**Log: screening crystals of space group R-3m by elastic constant C13**

I want to find which of 12 crystals of space group R-3m has an elastic constant C13 of 142.3 GPa, within 7.0 GPa. I calculate the elastic constant C13 for one candidate at a time with MACE-MPA-0 in MACE 0.3.16. From earlier calculations I already have the volume per atom of each candidate:

| candidate | volume per atom (Å³) |
|---|---|
| Mg3Cu2O5 | 9.71 |
| TaCrC2 | 9.71 |
| In2Ni3Cu3 | 13.72 |
| Fe3Mo3Sn2 | 14.90 |
| Ti4AlN5 | 9.39 |
| CdPb6Se7 | 29.14 |
| NbCrN2 | 9.70 |
| TaNb2CrN4 | 10.34 |
| GaIn4N5 | 12.30 |
| FeCo2Ni4 | 11.12 |
| Ba2HgB2O6 | 14.72 |
| Al2FeCoAs2 | 15.06 |

Previous results for crystals of space group R-3m link a larger volume per atom with a lower elastic constant C13 in most cases, and I choose the next candidate with that in mind.

Candidate 1 is Al2FeCoAs2. Result: 58.4 GPa.

That is too low, so next is a crystal with a smaller volume per atom: Ti4AlN5, at 9.39 Å³. It gives 144.8 GPa.

This is within tolerance, so the search ends here after two runs.